Among 13 crystals that contain silicon, I look for a density of 6.0 g/cm³ within 0.2 g/cm³. Each candidate is calculated in turn with PET-OMat-S in UPET. For guidance, the table below gives the known mean atomic mass of each candidate.

```
candidate,structure,mean atomic mass (u)
Si5Sn3C4,P3m1,45.4
Si6GeSn2C3,P1,42.9
Ta3Si4Ge2,C222,88.9
Au3Pd2Si3Sb2,P2/m,113.2
SiGePb,Imma,102.6
LiZrSiP,P4/nmm,39.3
ZrHfTi2Si4,Pm,59.7
MnRh2Si,Heusler,72.2
Hf2SiGeO8,Cmm2,48.8
ZnSiN2,R3m,30.4
Hf2Ti3W3Si8,Pmm2,79.8
Ti6AlSiC4,P-6m2,32.5
Ni3RuSi2Ge2,Pm,59.8
```

In earlier results for crystals that contain silicon, candidates with a higher mean atomic mass mostly showed a higher density. I choose the next candidate accordingly.

1. I start with Ta3Si4Ge2, whose density comes out as 9.7 g/cm³.
2. The value lies above the target, so I select Si5Sn3C4, with a lower mean atomic mass of 45.4 u. I find 4.6 g/cm³.
3. Drawing a straight line through the two most recent results, I place the target at a mean atomic mass of about 57.3 u. Among those left, ZrHfTi2Si4 (59.7 u) lies nearest and gives 6.1 g/cm³.

I therefore take this crystal as the one I was looking for, since its result meets the target within the tolerance. In total I made three runs.